## Target uniaxial stress for Ti3Al2W3C4 (P3m1): a search over strain along [0001] under uniaxial stress

At which strain along [0001] under uniaxial stress does the uniaxial stress of Ti3Al2W3C4 (P3m1) reach −5.8 GPa, within 0.6 GPa? I answer this with MACE-MPA-0 calculations in MACE. The settings I can compute are limited to -1.6, -0.8, +0.8 and +1.6 %.

Starting at −0.8 %, I get −2.8 GPa.

So far the result is too high. Because more stretching needs more tensile stress, the next run used −1.6 %. It gives −5.5 GPa.

This meets the target within the tolerance, which ends the search after two runs.